Among 15 crystals of two elements, one with a maximum zone-centre phonon frequency without LO shift of 134 cm⁻¹, within 10 cm⁻¹, is sought. Candidates are calculated one at a time with r2SCAN in the unnamed plane-wave code.

Already known for all candidates is the mean atomic mass:

| candidate | structure | mean atomic mass (u) |
|---|---|---|
| CdAu | NiAs type | 154.69 |
| ReO3 | P6_322 | 58.55 |
| CuSe | zinc blende | 71.26 |
| CeIr5 | P6/mmm | 183.54 |
| ZrCo2 | cubic Laves | 69.70 |
| TiZn3 | Cu3Au type | 61.00 |
| OsSi | P2_13 | 109.16 |
| Ge11Sn | P3m1 | 76.47 |
| Ni4Mo | I4/m | 66.14 |
| RbI | rock salt | 106.18 |
| Ta3Nb | P4/mmm | 158.94 |
| NbPt3 | Cu3Au type | 169.54 |
| Au2Pt | Immm | 196.34 |
| ScRu | CsCl type | 73.01 |
| TiSi | rock salt | 37.98 |

The choice is guided by earlier results for crystals of two elements: where the mean atomic mass is higher, the maximum zone-centre phonon frequency without LO shift is mostly lower.

1. CuSe comes first and gives 208 cm⁻¹.
2. Since the value is too high, the search moves to a higher mean atomic mass: Ge11Sn (76.47 u), giving 287 cm⁻¹.
3. Ge11Sn moved the result away from the target, so the mean atomic mass is not the only factor. The search continues. To bring the value down, OsSi with a higher mean atomic mass (109.16 u) is calculated next: 478 cm⁻¹.
4. Contrary to the rule of thumb, the value for OsSi departs from the target. Other factors than mean atomic mass matter, and the search goes on. Since the value is too high, the search moves to a higher mean atomic mass: Au2Pt (196.34 u), giving 136 cm⁻¹.

With the result inside the tolerance of the target, this crystal is the one sought. The search took four runs.